Question: which of 12 crystals that contain indium has a formation energy of -2.475 eV/atom, within 0.090 eV/atom? Formation energy was calculated one candidate at a time with r2SCAN in VASP 6.6.1.

The table lists the mean nearest-neighbour distance for each candidate, from previous calculations.

```
candidate   structure  mean nearest-neighbour distance (Å)
AlIn4Sb3P2       Imm2                               2.6608
Al2GaIn3N6         Cm                               1.9592
In4Au          I4_1/a                               2.8709
AlInO3         I4/mcm                               1.9353
Gd3InN          Pm-3m                               2.6398
InBSb2           C222                               2.5862
NbInO4           Cmmm                               2.0053
InAu2Sn         P-6m2                               2.8330
Ba2YInSe5      Cmc2_1                               2.8124
Al2InPN2         P3m1                               2.0484
AlInSe2          Pmmn                               2.6132
In4TeSe2S        Fmm2                               2.7990
```

Among crystals that contain indium, a larger mean nearest-neighbour distance has mostly gone with a higher formation energy in earlier results, so the search uses that. I started with Gd3InN. Result: -1.092 eV/atom. Above target, so the next candidate has a smaller mean nearest-neighbour distance: NbInO4 at 2.0053 Å. It gives -2.500 eV/atom. This crystal meets the target within the tolerance. Total: two runs.